The question is this. At which biaxial strain in its plane does the minimum direct gap of GaIn3S4 (single layer) reach 2.328 eV, within 0.020 eV? We answer it with calculations using PBE+D3 in SIESTA. The atomic positions and cell shapes had already been relaxed with PBEsol. The present calculations start from those structures. Only a fixed set of settings can be run: -1, -0.5, 0, +0.5 and +1 %.

The search begins at 0 %, and this run gives 2.225 eV. This falls short of the target. A single run cannot tell us which way to move, so we add a run at -1 %. It gives 2.412 eV. The last two runs define a straight line. It meets the target at about -0.55 %, so we take the nearest setting, -0.5 %. The result is 2.319 eV. The result lies within the tolerance, so no further runs are needed.